The target is a lattice parameter a of 6.532 Å ± 0.010 Å for Au3Ge (Fm-3m). The pressure is varied, and each setting is evaluated with PET-OMat-S in UPET 0.3.1. No settings other than 0, 5, 10 and 15 GPa are accessible in the calculations.

Starting at 0 GPa gave 6.629 Å.
Because pressure usually shortens the lattice parameters, a result that is too high indicates on which side the next setting lies. 5 GPa was therefore run, giving 6.539 Å.
This is within the tolerance of the target, and the search was ended after two runs.